For 13 films with (110) faces, PW91 calculations in Quantum ESPRESSO 7.5 determine the ionisation energy one crystal at a time until one matches 4.85 eV within 0.06 eV. We take the crystal structures from relaxations carried out with PBEsol.

The table below shows the band gap of each candidate, as found in earlier calculations.

| candidate | crystal structure | film | band gap (eV) |
|---|---|---|---|
| TlBr(110) | rock salt | 9.3 Å | 2.7 |
| HgS(110) | zinc blende | 10.4 Å | 0.5 |
| GaSb(110) | zinc blende | 10.8 Å | 0.5 |
| LiAgCl2(110) | – | 7 Å, Ag at the surface | 2.0 |
| YScN2(110) | P4/mmm | 4.7 Å | 0.4 |
| LiCl(110) | – | 7 Å, Li at the surface | 5.1 |
| InP(110) | zinc blende | 8.3 Å | 1.3 |
| SiGe(110) | zinc blende | 7.8 Å, H-capped | 1.3 |
| GaN(110) | zinc blende | 9.5 Å | 1.6 |
| Si3Ge2(110) | C2/m | 7.7 Å, H-capped | 1.5 |
| HfNF(110) | half-Heusler | 16.3 Å | 3.2 |
| InAs(110) | zinc blende | 12.9 Å | 0.6 |
| PbS(110) | rock salt | 12.5 Å | 1.1 |

This trend holds for films with (110) faces in earlier results: as the band gap gets larger, the ionisation energy mostly gets higher. It guides which candidate comes next.

1. We start with LiCl(110), whose ionisation energy comes out as 6.83 eV.
2. Too high, so we choose LiAgCl2(110), whose band gap is smaller at 2.0 eV. Its result is 6.07 eV.
3. The result exceeds the target. We pick YScN2(110), with a smaller band gap of 0.4 eV, and obtain 2.81 eV.
4. Too low, so we choose GaN(110), whose band gap is larger at 1.6 eV. Its result is 5.84 eV.
5. A straight line through the last two results puts the target at a band gap of about 1.2 eV. Among the remaining candidates, PbS(110) comes nearest (1.1 eV), and it gives 4.56 eV.
6. The result falls short of the target. We pick Si3Ge2(110), with a larger band gap of 1.5 eV, and obtain 4.88 eV.

The result falls within the tolerance of the target, so this crystal is the one sought, found after six runs.